Aim: among 11 crystals that contain oxygen, find one with an effective hole mass of 2.712 mₑ, within 0.100 mₑ. Candidates are calculated one by one with LDA+U in Quantum ESPRESSO. The geometries used here were relaxed with PBEsol beforehand. Earlier calculations already provide the minimum direct gaps of the candidates, shown here:

\begin{tabular}{lrr}
\hline
candidate & structure & minimum direct gap (eV) \\
\hline
BaZr2O5 & C2/m & 3.3 \\
ZrTiPb2O6 & P4/mmm & 2.0 \\
BaTi2SnO6 & Pmm2 & 1.6 \\
GaInCu2O4 & P-3m1 & 1.7 \\
LiZnPO4 & I-4 & 5.1 \\
TiSi2O6 & C2 & 4.5 \\
ScZnInO4 & R3m & 2.0 \\
ScGaCu2O4 & P-3m1 & 2.4 \\
TiSnPb2O6 & P4mm & 2.4 \\
ZnCr2O4 & I4\_1/amd & 2.0 \\
ZrTiSn2O6 & P4/mmm & 1.5 \\
\hline
\end{tabular}

For crystals that contain oxygen, earlier results suggest that the effective hole mass is mostly larger where the minimum direct gap is larger, so the choice follows the minimum direct gap.

The first candidate, ZrTiSn2O6, gives 0.348 mₑ.

Since the result falls short of the target, the next candidate is chosen with a larger minimum direct gap. This is TiSi2O6, with a minimum direct gap of 4.5 eV, and its calculation yields 2.703 mₑ.

This crystal fits the target, so the search stops here.